At what thickness of a film with (10-10) faces does the minimum direct gap of InAs (wurtzite) reach 2.103 eV, to within 0.050 eV? We answer this with HSE06+D3(BJ) calculations in VASP. Note for reference: the atomic positions and cells were relaxed with r2SCAN before these calculations were run. Since calculations could be done at 3.7, 7.4, 11.2 and 14.9 Å only, the question must be answered among these values.

The search opens with a run at 11.2 Å, which gives 1.201 eV. Too low so far. Since one run alone does not show which way to go, a second one follows at 7.4 Å, yielding 1.459 eV. That was in the right direction but fell short, so the next run is at 3.7 Å, further along, which gives 2.104 eV. Since this is within the tolerance of the target value, the search is complete after three runs.